For ZrHfVN3 (Imm2), we look for the biaxial strain in the (001) plane that gives a net spin moment per atom of 0.220 μB (within 0.005 μB). Calculations with PBEsol in VASP will tell us. Our choice is limited to -2, -1, 0, +1 and +2 %. Any other setting is outside what we can compute.

We begin with a run at 0 %. It returns 0.193 μB. The result lies below the target. One run gives no direction, so we test +1 %. That gives 0.207 μB.

A linear estimate gives about +1.9 %. We pick +2 %, the closest available setting. The run gives 0.221 μB. This is within the tolerance, and the search ends. In total we made three runs.